**Which share of Te replaced by Se gives Cd4HgTe5 (Imm2) the lattice parameter a we want**

This search looks for the share of Te replaced by Se that gives Cd4HgTe5 (Imm2) a lattice parameter a of 4.49 Å, within 0.01 Å. All runs use PBEsol in VASP. Runs can only be done at the following settings: 0, 40, 60, 80 and 100 %.

Starting at 0 %, we get 4.60 Å. With the first run at one end of the range and its value too high, the remaining choices all lie on one side. Running 40 % gives 4.49 Å. This is close enough to the target of 4.49 Å, which ends the search after two runs.